The search covers 15 antimony-doped crystals for a substitution energy of 1.735 eV, within 0.400 eV. Each candidate is run separately with r2SCAN+rVV10 in the unnamed code.

The change in volume per atom of every candidate is known from earlier calculations and listed below.

| candidate | crystal structure | defect | change in volume (%) |
|---|---|---|---|
| YScPt2Bi2 | P-4m2 | Sb-doped, cell of 24 atoms | -0.72 |
| PbO2 | Pbcn | Sb-doped, cell of 24 atoms | -0.51 |
| Li7Pb2 | Cmmm | Sb-doped, cell of 36 atoms | -0.52 |
| Mg2SiO4 | spinel | Sb-doped, cell of 56 atoms | 3.60 |
| Ge2As2Te5 | P-3m1 | Sb-doped, cell of 36 atoms | 0.71 |
| GeSn3O8 | C2/m | Sb-doped, cell of 48 atoms | 0.95 |
| W3MoTe4Se4 | Pm | Sb-doped, cell of 24 atoms | 2.38 |
| HfNbS4 | P-3m1 | Sb-doped, cell of 24 atoms | 3.82 |
| Ti3Pb2O8 | C2/m | Sb-doped, cell of 26 atoms | 0.52 |
| CdAg2SiS4 | Pmn2_1 | Sb-doped, cell of 32 atoms | 2.45 |
| WMoTe4 | P-6m2 | Sb-doped, cell of 24 atoms | -1.44 |
| Ga2Se3 | I4_1md | Sb-doped, cell of 40 atoms | 1.32 |
| ZrSiO4 | I4_1/amd | Sb-doped, cell of 36 atoms | 4.21 |
| BeS | zinc blende | Sb-doped, cell of 54 atoms | 1.86 |
| Mo4Te4Se3S | P3m1 | Sb-doped, cell of 36 atoms | -0.54 |

Since a larger change in volume per atom has mostly meant a higher substitution energy for antimony-doped crystals in earlier results, the next candidate is picked by its change in volume per atom.

1. Starting with Sb-doped PbO2, the calculated substitution energy is -2.618 eV.
2. The result is too low. Next comes Sb-doped BeS, whose change in volume per atom is larger (1.86 %). It gives 5.231 eV.
3. The linear estimate from the last two results is a change in volume per atom of about 0.80 %. The closest remaining candidate is Sb-doped Ge2As2Te5, at 0.71 %: 0.407 eV.
4. From the last two results, a straight line points to a change in volume per atom near 1.03 %. Sb-doped GeSn3O8 is nearest among those left, with 0.95 %, and gives 1.869 eV.

This is the crystal that was wanted, and the search ends.